The exercise asked at which pressure the minimum optical phonon frequency of Sb (R-3m) reached 80.4 cm⁻¹, within 0.9 cm⁻¹. Calculations with PBEsol in ABINIT 10.8.3 were used to answer it. Only 0, 1.5, 3 and 4.5 GPa were open to calculation, so the answer had to be chosen from among these values.

At 0 GPa, the first calculation gave 90.4 cm⁻¹. With the first run at the end of the available range and its result too high, every remaining candidate lay on one side. We took 1.5 GPa next and obtained 80.7 cm⁻¹. The value was within the tolerance of the target, which ended the search.